## Screening crystals that contain beryllium by Fermi velocity

Which of 8 crystals that contain beryllium has a Fermi velocity of 3.69 ×10⁵ m/s, within 0.10 ×10⁵ m/s? Candidates are calculated one at a time with PBEsol using SIESTA.

Below is the mean atomic mass of each candidate, known before the search.

| candidate | mean atomic mass (u) |
|---|---|
| BeCo (CsCl type) | 34.0 |
| BeCo2Si (Heusler) | 38.7 |
| BeCoNiGe (F-43m) | 49.8 |
| TiBeB (P-6m2) | 22.6 |
| BeNi (CsCl type) | 33.9 |
| BeGeBi2 (R3m) | 124.9 |
| Be2PtRu (P4/mmm) | 78.5 |
| BeGaPt2 (Heusler) | 117.2 |

Candidates are chosen with one trend in mind. In earlier results for crystals that contain beryllium, those with a higher mean atomic mass mostly show a higher Fermi velocity.

The first crystal tried is BeGeBi2, with a Fermi velocity of 6.59 ×10⁵ m/s.

The last result is too high. A lower mean atomic mass should help, so BeCoNiGe (49.8 u) is calculated. It gives 3.65 ×10⁵ m/s.

This crystal is the one that was searched for.